The biaxial strain in the (001) plane at which RbH (rock salt) reaches a given volume per atom

This part of the data set asks at which biaxial strain in the (001) plane the volume per atom of RbH (rock salt) reaches 25.508 Å³, within 0.050 Å³. The answer comes from calculations with PBEsol in Quantum ESPRESSO 7.5. Calculations exist at -0.75, 0, +0.75 and +1.5 %. Settings in between were not run.

The search starts at +1.5 %, where the result is 26.472 Å³. So far the value is too high. It is known that stretching a crystal usually gives it more volume. This points to 0 % as the next setting, and the run there gives 25.815 Å³. From a straight line through the last two points, the target lies at about -0.70 %. The run at -0.75 %, which is closest to that, gives 25.489 Å³. This meets the target of 25.508 Å³ within the tolerance. The search took three runs in total.